Data for crystals that contain cadmium: locating a given formation energy

Among 11 crystals that contain cadmium, one with a formation energy of −0.7573 eV/atom is wanted, to within 0.0400 eV/atom. The formation energy is obtained for each candidate in turn with PBE, using the unnamed plane-wave code. The table below gives the volume per atom of each candidate, taken from earlier calculations.

\begin{tabular}{lrr}
\hline
candidate & structure & volume per atom (Å³) \\
\hline
MgCd2SeS2 & P3m1 & 26.255 \\
La2TlCdAg4 & P4/mmm & 24.152 \\
Cd4Sn2TeSeS4 & Amm2 & 24.537 \\
CdCu2GeSe4 & I-42m & 23.916 \\
Ga2CdO4 & spinel & 11.889 \\
CdCuSn2O6 & R3 & 12.583 \\
CdHgTeS & R3m & 31.411 \\
GaCd2CuS4 & I-42m & 22.415 \\
ZnCdPt2 & P4/mmm & 16.018 \\
Zn3CdTe2Se2 & Cmm2 & 27.986 \\
CdCu3Ge4O8 & Pm & 17.236 \\
\hline
\end{tabular}

In earlier results for crystals that contain cadmium, a higher formation energy was mostly found where the volume per atom was larger. This relation, limited to crystals that contain cadmium, is used to select candidates.

First, CdHgTeS is calculated, giving a formation energy of −0.2935 eV/atom.

Since the result exceeds the target, Cd4Sn2TeSeS4 is chosen next for its smaller volume per atom of 24.537 Å³. Its value is −0.4210 eV/atom.

The result is above the target, which points to a crystal with a smaller volume per atom. CdCu3Ge4O8, whose volume per atom is 17.236 Å³, gives −0.7705 eV/atom.

This is the crystal sought, as its value is close enough to −0.7573 eV/atom.